Which pressure brings the density of LaCoO3 (cubic perovskite) to 7.370 g/cm³, within 0.020 g/cm³, can be answered with PET-OMat-S calculations in UPET, and that is what was done here. Only 0, 1.5, 3 and 6 GPa are available as settings for the runs.

The search begins at 0 GPa, which gives 7.213 g/cm³. Because pressure raises the density, a result that is too low points toward 1.5 GPa. Running that setting gives 7.301 g/cm³.

A linear estimate from the last two results points to roughly 2.7 GPa. Running at 3 GPa, the nearest setting to that, gives 7.381 g/cm³. That is within the tolerance of the target, so the search stops here.